**Finding the strain along [110] under uniaxial stress at which Ca3PbO (Pm-3m) has a given density**

We want the density of Ca3PbO (Pm-3m) to be 4.97 g/cm³, within 0.01 g/cm³. The question is which strain along [110] under uniaxial stress gives this. Calculations with r2SCAN+rVV10 in VASP answer it. The allowed settings are -1, 0, +1 and +2 %. We cannot run a calculation at any other setting.

The first run is at -1 %. It gives 5.08 g/cm³. The value so far is too high. We know that stretching a crystal usually lowers its density. So the next setting is 0 %, on the side this points to. It gives 5.04 g/cm³.

By a linear estimate, the target is reached at about +1.8 %. We take +2 %, the nearest setting. The run gives 4.97 g/cm³. The target of 4.97 g/cm³ is reached within the tolerance. The search ends after three runs.

All runs so far are collected in the following table, in order.

```
strain (%)  density (g/cm³)
-1                     5.08
0                      5.04
2                      4.97
```